Which of 9 crystals that contain aluminium has a density of states near the Fermi level of 0.381 states/eV per atom, within 0.020 states/eV per atom? We calculate the density of states near the Fermi level for one candidate at a time. Each run uses revPBE in ABINIT. The structures used here come from an earlier relaxation with PBEsol.

Each candidate comes with a known mean atomic mass. Here are the values.

```
candidate  structure  mean atomic mass (u)
TiTaAl2         Pmmm                 70.70
Al3Mo         I4/mmm                 44.22
AlW2            Fmmm                131.55
TiAl2W          Pmmm                 71.42
AlC2N           Pmm2                 16.25
AlInO2          R-3m                 43.45
Al3W          I4/mmm                 66.20
Al3Cu           R-3m                 36.12
AlGaAuP3        P3m1                 64.43
```

Among crystals that contain aluminium, a higher mean atomic mass mostly goes with a higher density of states near the Fermi level. This is known from earlier results. It guides the choice of candidates.

The first calculation is for Al3W. It gives 0.648 states/eV per atom. The last result is too high. We therefore try Al3Cu, whose mean atomic mass of 36.12 u is lower. This gives 0.415 states/eV per atom. This is too high. So we pick a crystal with a lower mean atomic mass: AlC2N, with 16.25 u. It gives 0.085 states/eV per atom. Look at the range of mean atomic mass that the search points to. It runs from 16.25 u to 36.12 u. This range follows from the results so far and from the rule that guided the search. None of the remaining candidates lies in it. Of all crystals tried in the three runs, Al3Cu came nearest, at 0.415 states/eV per atom. So the search ends without finding the wanted crystal.